Which of the crystals that contain magnesium comes closest to the target formation energy

We have been working through 16 crystals that contain magnesium to find one with a formation energy of -2.6760 eV/atom, within 0.0900 eV/atom, by calculating the formation energy of each candidate in turn with PBEsol+D3(BJ) in SIESTA.

As a starting point, the volume per atom of each candidate, obtained in earlier calculations, is given in the table below.

```
candidate    structure  volume per atom (Å³)
Ca2MgO3          P-3m1                11.916
Mg2SiPbP4          I-4                23.088
Mg3Zn3Te5S        P3m1                28.388
MgSiP2           I-42d                20.442
Ba2MgO3          P-3m1                16.421
MgIn2S4         spinel                22.126
Mg3BeHg3Se7        R3m                25.554
MgZn2O3          P-3m1                 9.381
MgHgTe2          I-42d                33.149
NaMgHBr2          Pmmm                20.201
Mg2BrCl3         P-6m2                26.436
Na4Mg2SeS3        Fmm2                24.376
Mg4ZnO5           Immm                 9.308
MgCd3Se2S2         R3m                25.432
Mg4CdSe3S2       I-4m2                24.890
MgHgS2           I-42d                23.498
```

Among crystals that contain magnesium, a larger volume per atom has generally gone together with a higher formation energy in earlier results, so the search was steered accordingly. A first calculation, for Mg2SiPbP4, yielded a formation energy of -0.1757 eV/atom. The result was too high. We therefore chose a candidate with a smaller volume per atom, Mg4ZnO5 with 9.308 Å³, and obtained -2.6938 eV/atom. That matches the target of -2.6760 eV/atom, and the search was complete.